# Adjustment of the strain along [0001] under uniaxial stress to reach a chosen volume per atom for Ti6GaBSb (P-6)

The aim here is to find the strain along [0001] under uniaxial stress at which Ti6GaBSb (P-6) has a volume per atom of 16.140 Å³, within 0.008 Å³, using PBE calculations in GPAW 26.7.0. Calculations can be carried out only at -1, -0.5, 0, +0.5 and +1 %, so any answer is restricted to these settings.

The first run, at 0 %, gives 16.069 Å³. Because stretching a crystal usually gives it more volume and the current value is too low, the workflow selects +1 % as the next setting. It returns 16.145 Å³. This lies within the tolerance, so the search ends. For reference, interpolating between runs places exactly 16.140 Å³ at around +0.934 %.